# Strain normal to the plane of Ge3Sn3N8 (R-3m) and the biaxial strain in the (11-20) plane required for a given value

This entry determines, by calculations with PBEsol in VASP 6.6.1, the biaxial strain in the (11-20) plane that brings the strain normal to the plane of Ge3Sn3N8 (R-3m) to 0.56 % within 0.10 %. Runs can be performed only at -2, -1, +1 and +2 %.

The search begins at +1 %, which gives −0.49 %.

Given that a crystal that is stretched in a plane usually gets thinner across it, a value that is too low points towards −1 %. The run at that setting gives 0.55 %. This falls within the tolerance of the target, so the search ends.